## Selection from films with (001) faces by surface energy

Calculations with PET-OMat-S in UPET 0.3.1 were used to find, among 11 films with (001) faces, one whose surface energy is 1.034 J/m², within 0.090 J/m². One candidate was calculated at a time.

The mean nearest-neighbour distance of each candidate is known from earlier calculations and is listed below.

```
candidate      crystal structure    film  mean nearest-neighbour distance (Å)
Al3Ag(001)                  C2/m   9.6 Å                                2.764
LiGe(001)               I4_1/amd  22.9 Å                                2.709
ZrHfN2(001)             I4_1/amd   6.8 Å                                2.234
MoSi2(001)                I4/mmm   3.9 Å                                2.511
TlI(001)               rock salt  14.2 Å                                3.405
La(001)                      fcc  10.3 Å                                3.666
Li2AgSn2(001)           I4_1/amd  14.9 Å                                2.779
CuAg(001)                 P2_1/m  12.0 Å                                2.585
Fe(001)                      bcc  18.5 Å                                2.454
SiO2(001)                 rutile  16.2 Å                                1.738
GaN(001)               rock salt   6.4 Å                                2.104
```

Earlier results for films with (001) faces show that those with a larger mean nearest-neighbour distance mostly have a lower surface energy, and this was used to guide the choice of candidates.

The search was started with Li2AgSn2(001), which gave 0.878 J/m².

To bring the result up, LiGe(001) was taken next, as its mean nearest-neighbour distance of 2.709 Å is smaller. It gave 0.398 J/m².

For LiGe(001), the result went the wrong way, which shows that the mean nearest-neighbour distance does not decide everything. The search was continued from there. To bring the result up, ZrHfN2(001) was taken next, as its mean nearest-neighbour distance of 2.234 Å is smaller. It gave 1.145 J/m².

By a linear estimate through the last two results, the target lies at a mean nearest-neighbour distance of about 2.305 Å. Among the remaining candidates, Fe(001) is closest, at 2.454 Å, and gave 2.666 J/m².

The result for Fe(001) moved away from the target, against the rule of thumb, so the mean nearest-neighbour distance is not all that counts. The search was continued. To bring the result down, CuAg(001) was taken next, as its mean nearest-neighbour distance of 2.585 Å is larger. It gave 1.049 J/m².

This crystal is therefore the one that was looked for, and the search was ended there.